Task: find the biaxial strain in the (0001) plane that gave ZnCd2Te3 (P3m1) a density of 5.518 g/cm³, to within 0.020 g/cm³. The calculations were done with PET-OMat-S in UPET. Only -3.6, -2.4, -1.2 and 0 % were open to calculation, so the answer had to be chosen from among these values.

A first run was made at -2.4 %. It gave 5.651 g/cm³. At this stage the value was too high. It is known that stretching a crystal usually lowers its density. The search therefore continued with 0 %, and the result was 5.470 g/cm³. Treating the last two results as lying on a straight line gave an estimate of about -0.6 %, so the next run was made at -1.2 %, yielding 5.559 g/cm³. The runs for -1.2 % and 0 %, neighbours among the available settings, lay on either side of 5.518 g/cm³. Both were outside the tolerance, so no setting was found. The nearer result was 5.559 g/cm³ for -1.2 %. Along a straight line between the two results, the target would have been reached at about -0.6 %.